Which of 15 films that contain hafnium has a minimum direct gap of 4.6 eV, within 0.2 eV? The minimum direct gap is calculated with PBEsol in Quantum ESPRESSO, one candidate at a time.

Earlier calculations give the mean nearest-neighbour distance for each candidate, as listed below.

| candidate | crystal structure | film | mean nearest-neighbour distance (Å) |
|---|---|---|---|
| BaLa2HfO6(001) | P2_1/c | 13.1 Å | 2.179 |
| ZrHfC2(10-10) | R-3m | 3.8 Å | 2.161 |
| HfSO(001) | P2_13 | 11.3 Å | 2.164 |
| BaHfAg2O4(010) | C2/m | 8.5 Å | 2.080 |
| HfTiO4(001) | P2/c | 5.0 Å | 1.924 |
| Hf4P4C(100) | I4/mmm | 9.1 Å | 2.387 |
| HfO2(001) | rutile | 6.4 Å | 1.947 |
| HfSiO4(110) | I4_1/amd | 9.3 Å | 1.717 |
| Zr4HfO10(100) | I4/m | 8.0 Å | 2.008 |
| Hf3Ge2O10(001) | – | 8 Å, Ge at the surface | 1.889 |
| BaHfN2(11-20) | R3m | 7.3 Å | 2.125 |
| Li2HfO3(010) | C2/c | 13.4 Å | 1.990 |
| Zr2HfS6(0001) | P-3m1 | 8.7 Å | 2.542 |
| ZrHfO4(010) | P2_1/m | 7.1 Å | 2.008 |
| SrHfO3(100) | I4/mcm | 11.4 Å | 2.114 |

The choice is guided by earlier results for films that contain hafnium: those with a larger mean nearest-neighbour distance mostly have a smaller minimum direct gap. For the first candidate, ZrHfO4(010), the result is 3.6 eV. Too low. Next comes Hf3Ge2O10(001), whose mean nearest-neighbour distance is smaller at 1.889 Å, and it gives 2.6 eV. With Hf3Ge2O10(001), the result moved away from the target, against expectation from mean nearest-neighbour distance. Other factors play a part, and the search goes on. Since the result is too low, HfSiO4(110) is chosen for its smaller mean nearest-neighbour distance (1.717 Å). It gives 4.5 eV. The target of 4.6 eV is met by HfSiO4(110), with 4.5 eV, after three runs.